This section looks for a shear modulus of 145.16 GPa among 10 crystals that contain antimony, with a tolerance of 0.90 GPa. Calculations use PET-MAD-S 1.6+D3(BJ) in UPET and are done one by one.

The table below lists the mean nearest-neighbour distance of each candidate from earlier calculations.

```
candidate,mean nearest-neighbour distance (Å)
Bi2Sb2Te5Se (Cm),2.97
Al6Sb3As2P (Cm),2.48
CaAlSbO (P6_3mc),2.14
Al7Sb4P3 (R3m),2.48
ScSbTeSe2 (P2/m),2.75
Al5SbAs3P (Imm2),2.45
B6Sb (R-3m),1.80
Sb4Te5Se (C2/m),3.00
Sb4TeSe5 (Cm),2.84
BiSb3Te6 (Pm),3.01
```

Earlier results for crystals that contain antimony show that those with a larger mean nearest-neighbour distance mostly have a lower shear modulus. This guides the choice.

A first calculation on Al6Sb3As2P gives 32.50 GPa. The value is below the target, so we pick a smaller mean nearest-neighbour distance. B6Sb has 1.80 Å and gives 144.67 GPa. This meets the target of 145.16 GPa. The search ends here.